Which of 16 crystals of space group R3m has a mean nearest-neighbour distance of 2.485 Å, to within 0.030 Å? To find out, the mean nearest-neighbour distance is calculated for one candidate at a time with PBEsol in VASP.

The table below gives the mean atomic mass, already known, for each of the candidates.

```json
[
  {"candidate": "MgAu2Sn2Pb", "mean atomic mass (u)": 143.81},
  {"candidate": "Sc2GaIn2N5", "mean atomic mass (u)": 45.93},
  {"candidate": "Mg2Cd5S7", "mean atomic mass (u)": 59.65},
  {"candidate": "AuBiPI", "mean atomic mass (u)": 140.96},
  {"candidate": "Al2Ga3As5", "mean atomic mass (u)": 63.77},
  {"candidate": "LiAlS2", "mean atomic mass (u)": 24.51},
  {"candidate": "TiTaW5Mo", "mean atomic mass (u)": 155.50},
  {"candidate": "Co2NiRu2", "mean atomic mass (u)": 75.74},
  {"candidate": "Si6GeSnC6", "mean atomic mass (u)": 30.85},
  {"candidate": "NiAsO3", "mean atomic mass (u)": 36.32},
  {"candidate": "CaHfO2F2", "mean atomic mass (u)": 48.09},
  {"candidate": "Al4GaSb2P3", "mean atomic mass (u)": 51.41},
  {"candidate": "Zn3BeSe4", "mean atomic mass (u)": 65.13},
  {"candidate": "Si3GeSn2N8", "mean atomic mass (u)": 36.17},
  {"candidate": "CuAsSe2", "mean atomic mass (u)": 74.10},
  {"candidate": "Mg3HgTe4", "mean atomic mass (u)": 97.99}
]
```

Previous results for crystals of space group R3m suggest a useful rule: where the mean atomic mass is higher, the mean nearest-neighbour distance is mostly larger too. The search makes use of this.

Beginning with Si6GeSnC6, we obtain a mean nearest-neighbour distance of 1.931 Å. To bring the value up, the next choice has a higher mean atomic mass: Mg3HgTe4, at 97.99 u, giving 2.794 Å. A straight line through the last two results puts the target at a mean atomic mass of about 73.95 u. The nearest of the remaining candidates is CuAsSe2, at 74.10 u, and it gives 2.396 Å. From the last two results, the linear estimate is a mean atomic mass of about 79.44 u. Co2NiRu2 comes nearest among those not yet tried, with 75.74 u, and gives 2.493 Å. This crystal is the one the search set out to find.